We search 14 crystals that contain tungsten for one with a formation energy of −1.98 eV/atom, within 0.10 eV/atom, and calculate each candidate in turn with PBEsol in Quantum ESPRESSO.

Earlier calculations give the volume per atom for every candidate, as the following table shows.

| candidate | volume per atom (Å³) |
|---|---|
| W2MoSi6 (C222) | 13.279 |
| TiNbW2O8 (Pmmm) | 11.001 |
| Zr2VMn4W (R-3m) | 13.713 |
| W5Mo3 (R32) | 15.825 |
| TaW (CsCl type) | 16.484 |
| ZnCdW2O8 (P2) | 11.738 |
| BeWO4 (F-43m) | 20.012 |
| TaW4Mo3 (Cmmm) | 15.747 |
| Nb3Al2WC2 (P3m1) | 13.995 |
| Ta2W3CN4 (Cm) | 10.322 |
| TiAlW4 (Cmmm) | 15.504 |
| K2TiWO6 (P4/mmm) | 12.018 |
| AlW3 (Fm-3m) | 15.329 |
| WAs2 (I4/mmm) | 17.660 |

Among crystals that contain tungsten, a larger volume per atom mostly goes with a higher formation energy, according to earlier results. This guides which candidate we try.

First comes TaW, with a result of −0.10 eV/atom.

The result is too high. Next comes ZnCdW2O8, whose volume per atom is smaller at 11.738 Å³, and it yields −1.93 eV/atom.

This crystal meets the target of −1.98 eV/atom, so the search ends after two runs.